On the biaxial strain in the (0001) plane required for a prescribed volume per atom of GaInP2 (P3m1)

This study seeks the biaxial strain in the (0001) plane that brings the volume per atom of GaInP2 (P3m1) to 24.35 Å³, within 0.06 Å³, by means of GFN1-xTB calculations with tblite. Runs could be performed exclusively at -1.6, -0.8, 0, +0.8 and +1.6 %, and no intermediate settings were considered.

At 0 %, the first result is 24.11 Å³. The current value is too low. As stretching a crystal usually gives it more volume, the appropriate next setting is +1.6 %, for which the calculation returned 24.68 Å³. The straight line through the preceding two runs meets the target at roughly +0.67 %. At the nearest available setting, +0.8 %, the result is 24.39 Å³. With this result inside the tolerance, the search is complete after three runs in total.